Which of 8 crystals that contain arsenic has a band gap of 3.49 eV, within 0.05 eV? The band gap is calculated for one candidate at a time with WC in GPAW. The structures used here are those obtained from an earlier relaxation with r2SCAN.

For all candidates, the mean atomic mass is available in advance, as follows.

```
candidate	mean atomic mass (u)
SrZn2As2 (P-3m1)	74
GaBSbAs (Pmm2)	69
AlGa4In3As8 (Pm)	78
Al5InAs6 (Pm)	58
Ga2InAs2P (Imm2)	73
Mg2As2O7 (C2/m)	28
NbAs (I4_1md)	84
TaNb3As2N2 (Cm)	80
```

Among crystals that contain arsenic, a higher mean atomic mass has in earlier results mostly gone together with a smaller band gap. The search makes use of this tendency. The first candidate is SrZn2As2, with a band gap of 0.25 eV. Being too low, the last result points to a lower mean atomic mass. Mg2As2O7, with 28 u, is calculated next and gives 3.48 eV. With this result inside the tolerance, the crystal is identified and the search stops.